# Selecting from crystals of two elements a crystal of given minimum direct gap

The question is which of 10 crystals of two elements has a minimum direct gap of 5.724 eV, to within 0.200 eV. The minimum direct gap is calculated for one candidate at a time with VASP at the RPBE level. Before these calculations, the structures were relaxed using PBEsol. The table below gives the mean atomic mass of each candidate, which is known in advance.

| candidate | structure | mean atomic mass (u) |
|---|---|---|
| AlN | wurtzite | 20.49 |
| BN | zinc blende | 12.41 |
| ZrC | R3m | 51.62 |
| AlSb | zinc blende | 74.37 |
| Ta3N5 | Cmcm | 76.61 |
| Si3Ge2 | C2/m | 45.90 |
| SiO2 | Pccn | 20.03 |
| Si3Ge | R3m | 39.22 |
| ZrC | P6_3mc | 51.62 |
| PtI2 | P2_1/c | 149.63 |

Earlier results for crystals of two elements show that those with a higher mean atomic mass mostly have a smaller minimum direct gap, and this guides the choice of candidate. First in line is Si3Ge, with a calculated minimum direct gap of 1.191 eV. The value lies below the target, and SiO2, whose mean atomic mass of 20.03 u is lower, is tried next. The result is 5.856 eV. As the value lies within the tolerance of the target, this crystal is the one sought, found after two runs.